**Finding the pressure that gives HfWSiC (R3m) a chosen Fermi velocity**

At which pressure does the Fermi velocity of HfWSiC (R3m) come to 3.935 ×10⁵ m/s, within 0.007 ×10⁵ m/s? This is answered with calculations using PBEsol in VASP 6.6.1. The choice is limited to 0, 5, 10 and 20 GPa, because runs were possible only at these settings.

We start at 0 GPa, which gives 3.866 ×10⁵ m/s. With the first run at the limit of the range and its value too low, only the settings on the far side were left to try. 5 GPa came next and gave 3.900 ×10⁵ m/s. A linear estimate from the last two runs puts the target at about 10.1 GPa, so the next run is at 10 GPa, the nearest setting available. It gives 3.936 ×10⁵ m/s. The difference from the target is within the tolerance, and the search was complete after three runs.